## Finding a match for a given maximum zone-centre phonon frequency without LO shift in crystals of space group P3m1 that contain carbon

This memo tracks a search over 14 crystals of space group P3m1 that contain carbon. Target maximum zone-centre phonon frequency without LO shift: 634 cm⁻¹, within 10 cm⁻¹. Runs use SevenNet-l3i5 in SevenNet, one crystal at a time. The search starts from the known mean atomic mass of each crystal, listed here.

```
candidate   mean atomic mass (u)
NbCrSi3C5                   28.9
CrMoC                       53.3
VSi2C3                      23.9
NbWSi3C5                    42.1
Ta2VCN2                     75.5
ZrSi7C8                     24.0
Hf2TiCN2                    74.1
NbMoSi3C5                   33.3
ZrCdSeC                     73.7
Ti2NbP2C                    43.8
ZrMoCN                      53.3
Ti2TaMoCN3                  53.3
Si7C9                       19.0
NbVC                        52.0
```

In earlier results for crystals of space group P3m1 that contain carbon, mean atomic mass and maximum zone-centre phonon frequency without LO shift mostly move in opposite directions. A higher mean atomic mass points to a lower maximum zone-centre phonon frequency without LO shift. The next candidate is picked on that basis.

Run 1 is ZrSi7C8. The maximum zone-centre phonon frequency without LO shift comes out at 887 cm⁻¹.

The result is above target. We move to a higher mean atomic mass and pick CrMoC (53.3 u). Result: 632 cm⁻¹.

The target was 634 cm⁻¹. This crystal meets it, so the search stops.